## Screening crystals of space group R3m by estimated Vickers hardness

The task is to find which of 9 crystals of space group R3m has an estimated Vickers hardness of 4.10 GPa, to within 0.20 GPa. Calculations with PET-OMAD-S in UPET give the estimated Vickers hardness of one candidate at a time. Earlier calculations supply the bulk modulus for all candidates, and the table below lists them.

| candidate | bulk modulus (GPa) |
|---|---|
| Si7Ge | 85 |
| Al4AsP3 | 79 |
| InBSb2 | 56 |
| Si3Ge5Sn2 | 62 |
| SiGe4SnN8 | 232 |
| Al8AsP7 | 81 |
| Ga2PN | 108 |
| Al4As3P | 71 |
| Si9Ge | 86 |

Earlier results indicate that, within crystals of space group R3m, the estimated Vickers hardness is mostly higher where the bulk modulus is higher. This trend guides the selection.

1. A calculation for Si9Ge, the first candidate, yields 7.47 GPa.
2. Since the value is too high, the search moves to InBSb2, whose bulk modulus is lower at 56 GPa. Its result is 3.41 GPa.
3. From the last two results, a linear estimate places the target at a bulk modulus of about 61 GPa. We choose Si3Ge5Sn2, whose bulk modulus of 62 GPa is nearest, and obtain 4.61 GPa.

This search ends without success. Judging by the guiding rule and the results to date, the wanted crystal should show a bulk modulus from 56 GPa to 62 GPa. The candidates not yet tried all lie outside that interval. The closest value comes from Si3Ge5Sn2: 4.61 GPa.